Minimum direct gap among crystals that contain gallium

Out of 9 crystals that contain gallium, which one has a minimum direct gap of 1.3 eV (within 0.1 eV)? To find out, we calculated the minimum direct gap for the candidates one after the other, using revPBE+D3(BJ) in CP2K.

From earlier calculations we already know the formation energy for every candidate. These values are shown here:

```
candidate,formation energy (eV/atom)
Ga4InAs3P2 (R3m),-0.289
Ga4InN5 (I-4m2),-0.373
Al3Ga2As3P2 (Imm2),-0.399
AlGa6P7 (R3m),-0.429
GaCuS2 (I-42d),-0.714
GaSe (P6_3/mmc),-0.582
Ga4InAs5 (I-4m2),-0.245
Al6GaSb2As5 (R3m),-0.245
AlGa2InS6 (R3),-0.866
```

Our choice was guided by earlier results for crystals that contain gallium, where those with a higher formation energy mostly have a smaller minimum direct gap.

First we calculated Al6GaSb2As5: 0.5 eV. The result is too low. GaSe, with a formation energy of -0.582 eV/atom, is a candidate with a lower formation energy, and it gives 0.9 eV. This is lower than we want, so we went to GaCuS2, whose formation energy of -0.714 eV/atom is lower. We get 0.9 eV. This is too low, so next we tried a crystal with a lower formation energy: AlGa2InS6, whose formation energy is -0.866 eV/atom. It gives 1.3 eV. So this is the crystal we were looking for.